Tuning the density of Ti2GeC (P6_3/mmc) by pressure

The pressure is varied until the calculated density of Ti2GeC (P6_3/mmc) comes within 0.02 g/cm³ of 6.26 g/cm³. All runs use LDA in Quantum ESPRESSO. Calculations can be carried out only at the following settings: 0, 3, 6, 9 and 12 GPa.

At 0 GPa, the first run yields 5.90 g/cm³. At this stage the result was too low. It is known that pressure raises the density. Accordingly, the search moved to 6 GPa, where the calculated value was 6.09 g/cm³.

The straight line through the two most recent points crosses the target at about 11.4 GPa. A run at 12 GPa, the nearest available setting, gives 6.26 g/cm³. This result lies within the tolerance, and the search ended.